Which of 9 crystals that contain oxygen has a density of 4.2 g/cm³, within 0.2 g/cm³? The density is calculated with SevenNet-l3i5 in SevenNet, one candidate at a time.

The mean atomic mass of every candidate is already known and is listed below.

```
candidate,structure,mean atomic mass (u)
La3YO,Pm-3m,104.33
Ba3ZrSn2O9,P-3m1,58.98
ZrTi3O8,P3m1,30.23
Ba2ScZrO6,Fm-3m,50.68
Na2BH4ClO4,P4/nmm,13.36
YBi3Se2O4,Amm2,93.78
ZnGa2PbO6,P-6m2,50.80
GaIn3O6,R32,51.02
ScAl2InO6,P-3m1,30.97
```

Previous results on crystals that contain oxygen indicate that the density is mostly higher when the mean atomic mass is higher. This trend directs the search.

Run 1: YBi3Se2O4, with a density of 8.2 g/cm³.

Since the value is above the target, the search moves to a lower mean atomic mass. ZrTi3O8, at 30.23 u, yields 1.9 g/cm³.

A straight line through the last two results puts the target at a mean atomic mass of about 53.43 u. Of the remaining candidates, GaIn3O6 comes nearest (51.02 u) and gives 6.8 g/cm³.

A straight line through the two latest results gives a mean atomic mass of about 39.99 u. ScAl2InO6 comes nearest with 30.97 u, and its result is 4.7 g/cm³.

Outcome: no crystal found. Taken together, the results and the search rule put the expected mean atomic mass between 30.23 u and 30.97 u. None of the candidates not yet computed falls in this interval. Closest value obtained: 4.7 g/cm³, for ScAl2InO6.